There are 8 crystals of space group P4/mmm that contain nitrogen to choose from. The aim is a Young's modulus of 360 GPa, within 1 GPa. Candidates are calculated one after the other with PET-OMat-S+D3(BJ) in UPET 0.3.1.

We begin with known results. Earlier calculations provide the formation energy of each candidate, as listed below.

```
candidate,formation energy (eV/atom)
Sc2AlInN4,-1.26
Sc5InN6,-1.74
ScAl2InN4,-0.97
YSc5N6,-2.06
Sc2AlGaN4,-1.34
Al2GaInN4,-0.55
YSc2AlN4,-1.75
ScInN2,-0.94
```

Among crystals of space group P4/mmm that contain nitrogen, a higher formation energy mostly goes with a lower Young's modulus. We use this to guide the search. The search starts with ScInN2, which gives 293 GPa. The value is too low. A lower formation energy is called for, so YSc5N6 comes next (-2.06 eV/atom). The result is 360 GPa. This is the crystal we were looking for.